The aim is to find the biaxial strain in the (0001) plane at which Cd4TeSe3 (P3m1) has a density of 5.47 g/cm³ to within 0.01 g/cm³, using PBE in VASP 6.6.1. Only -2.4, -1.2, 0, +1.2 and +2.4 % can be used as settings for the runs.

Starting at 0 %, we obtain 5.38 g/cm³.

Because stretching a crystal usually lowers its density, a result that is too low calls for a move towards -1.2 %. That run gives 5.46 g/cm³. This is close enough to 5.47 g/cm³, and the search ends after two runs.